## Searching films with (010) faces for a target ionisation energy

This search covers 11 films with (010) faces. The goal is an ionisation energy of 4.36 eV, within 0.07 eV. Each candidate is calculated in turn with PBEsol in GPAW with local orbitals. Each candidate has a known band gap from previous calculations. The table shows these values.

```
candidate        crystal structure    film  band gap (eV)
ScAlN2(010)                   Pmmn   8.7 Å          1.004
AlGa2SbAs2(010)               Imm2   8.3 Å          0.746
GeSnTe2(010)                    Cm   8.6 Å          0.531
Si2CN4(010)                 P2_1/m   5.5 Å          2.223
Pb6Te3Se2S(010)               C2/m  13.2 Å          0.742
Pb3SeS2(010)                  Immm  12.0 Å          1.056
TiSiN2O(010)                    Cc  11.6 Å          1.809
Ga3SbAs2(010)                 Imm2  12.4 Å          0.555
LiGaS2(010)                 Pna2_1   7.9 Å          2.911
Nb2O5(010)                    Pmmn   6.4 Å          1.558
NbNO(010)                   P2_1/c  10.0 Å          0.914
```

For films with (010) faces, earlier data link band gap and ionisation energy. A larger band gap mostly comes with a higher ionisation energy. The search follows this link.

For Si2CN4(010), the first candidate, the ionisation energy is 5.83 eV. This lies above the target. Next is NbNO(010), whose band gap is smaller, at 0.914 eV. Its result is 3.26 eV. A linear estimate from the last two results points to a band gap near 1.474 eV. The closest remaining candidate is Nb2O5(010) (1.558 eV). Its result is 5.82 eV. The last two results, joined by a straight line, suggest a band gap of about 1.191 eV. Pb3SeS2(010) is nearest among those left, at 1.056 eV. It gives 4.38 eV. Pb3SeS2(010) gives 4.38 eV, which meets the target.